We looked for the pressure at which RbI (rock salt) has an elastic constant C11 of 75.5 GPa, to within 2.0 GPa, using PBEsol in VASP. Only the settings 0, 1, 2 and 4 GPa were available for the runs.

We started at 0 GPa, which gave 27.4 GPa.

After the first run at the end of the range gave too low a value, the only settings left were on one side of it. We ran 1 GPa next. The result was 40.2 GPa.

A linear estimate from the last two runs gave about 3.8 GPa. At 4 GPa, the nearest available setting, the result was 75.0 GPa.

With that, the target was met and the search was closed.